The aim here is to find the share of Te replaced by S at which the lattice parameter a of YTlTe2 (R-3m) reaches 7.0583 Å within 0.0200 Å, using PBEsol calculations in Quantum ESPRESSO 7.5. Runs are available at 0, 25, 50, 75 and 100 % and at no other settings, which means the setting in question can only be one of these.

Starting at 25 %, the calculation gives 7.3522 Å.

This is too high, and since one run alone does not show which way to go, a second run is made at 75 %, giving 7.0068 Å.

With the target enclosed by the runs at 25 % and 75 %, the calculation is repeated at 50 %, in between, yielding 7.0961 Å.

Although 7.0583 Å falls between the results of the adjacent settings 50 % and 75 %, neither lies within the tolerance, so the search ends without a match. The best available setting is 50 %, giving 7.0961 Å, and interpolating linearly between the two results gives about 61 %.

For reference, the runs discussed so far are listed below in chronological order.

| share replaced (%) | a (Å) |
|---|---|
| 25 | 7.3522 |
| 75 | 7.0068 |
| 50 | 7.0961 |